We want the strain along [0001] under uniaxial stress at which Al3GaAsP3 (R3m) has a volume per atom of 21.27 Å³, give or take 0.02 Å³, and find it with PBEsol in VASP 6.6.1. Only the settings 0, +1, +2 and +3 % are available for runs.

The first run, at 0 %, gives 20.97 Å³.

The value so far is too low. Since stretching a crystal usually gives it more volume, the next run moves to +1 %, which gives 21.09 Å³.

The result moved towards the target without reaching it, so +2 %, further along, is next. It yields 21.22 Å³.

Right direction, not far enough: the next run goes on to +3 % and gives 21.34 Å³.

The target of 21.27 Å³ sits between the values for the adjacent settings +2 % and +3 %, and neither lies within the tolerance. The search therefore stops with no setting found. The best of the two is +2 %, at 21.22 Å³, and linear interpolation suggests the target would be reached at about +2.4 %.

The runs mentioned on this page are tabulated below in the sequence they were done.

| strain (%) | volume per atom (Å³) |
|---|---|
| 0 | 20.97 |
| 1 | 21.09 |
| 2 | 21.22 |
| 3 | 21.34 |